I want the share of Cu replaced by Ag at which Cu2GeS3 (Imm2) has a volume per atom of 18.2 Å³, to within 0.2 Å³. The runs are r2SCAN calculations in VASP. My calculations are restricted to 0, 25, 50, 75 and 100 %, so the answer has to come from those runs.

Starting point: 100 %, giving 22.2 Å³.

With the first run at an end of the range and its value too high, only settings on one side remain. I tried 75 % and got 21.1 Å³.

A straight line through the last two runs reaches the target at about 9 %. The nearest available setting is 0 %, which gives 18.3 Å³.

The result matches the target of 18.2 Å³ closely enough, so I end the search.

Below is each run from the steps above, kept in the order I carried them out.

```
share replaced (%)  volume per atom (Å³)
100                                 22.2
75                                  21.1
0                                   18.3
```